Sought here is the isotropic strain that gives TlBiS2 (R-3m) a pressure of -0.8 GPa within 0.1 GPa. The values come from PBE in the unnamed code. Runs are possible only at +0.6, +1.2, +1.8, +2.4 and +3 %.

The search begins at +1.2 %, with a result of -1.3 GPa.

Next is +0.6 %, chosen because compressing the lattice raises the pressure and the value so far is too low. It gives -0.7 GPa.

This falls within the tolerance, so the search for -0.8 GPa ends with two runs.

Exactly -0.8 GPa would correspond, by interpolation, to about +0.700 %.